A search of crystals of space group Imm2 for a prescribed minimum optical phonon frequency

The target is a minimum optical phonon frequency of 41 cm⁻¹, with a tolerance of 3 cm⁻¹, and the candidates are 14 crystals of space group Imm2. Their minimum optical phonon frequency is calculated individually with PET-OMat-S in UPET. Earlier calculations provide the bulk modulus for all candidates. These values are collected below.

| candidate | bulk modulus (GPa) |
|---|---|
| AlIn4AsN4 | 105 |
| Mg7SeS6 | 53 |
| Ga5SbAs4 | 55 |
| TaNbMoC3 | 301 |
| MgCdHg3Te5 | 33 |
| Al2GaIn2As5 | 57 |
| Ga4InSb2As3 | 49 |
| TaNb2P3 | 190 |
| Al3AsP2 | 77 |
| Hf2TiCN2 | 245 |
| Fe2CoNi | 146 |
| Ga2In3As2N3 | 88 |
| AlGa2P2N | 97 |
| GeSn3C2 | 81 |

For crystals of space group Imm2, previous calculations indicate that the minimum optical phonon frequency is mostly higher where the bulk modulus is higher. The candidates are selected on this basis. AlGa2P2N is calculated first and gives 94 cm⁻¹. Being above the target, the result points to a crystal with a lower bulk modulus. For Ga4InSb2As3, with 49 GPa, the calculation gives 40 cm⁻¹. Since this crystal matches the target of 41 cm⁻¹, the search concludes with it.